The question is at which biaxial strain in the (001) plane the in-plane stress of Al2O3 (C2/m) reaches -2.90 GPa, within 0.60 GPa. We answer it with PBEsol calculations in GPAW. Runs exist for -1.6, -0.8, +0.8 and +1.6 %. Those are the only settings we can pick from.

The first run, at -1.6 %, gives -5.76 GPa. The value so far is too low. We know that more stretching needs more tensile stress, so the next setting should lie on the side that corrects this. That points to +0.8 %, which gives 3.04 GPa. If we draw a straight line through the last two runs, it reaches the target at about -0.82 %. The nearest setting we can use is -0.8 %, and that gives -2.97 GPa. That is within the tolerance, so the search ends here, after three runs.